Ag2Se (antifluorite): vary biaxial strain in the (001) plane until the in-plane stress is 0.65 GPa (tolerance 0.05 GPa). Calculated with PBEsol using SIESTA 5.4.2. Runs are available only at -2.4, -1.2, +1.2 and +2.4 %.

At -2.4 %: -0.37 GPa. +1.2 % was chosen next because more stretching needs more tensile stress and the value so far is too low. It gives 0.25 GPa. From a linear fit to the last two runs, target near +3.5 %. Closest setting +2.4 % gives 0.67 GPa. The result is close enough to 0.65 GPa. Search ends.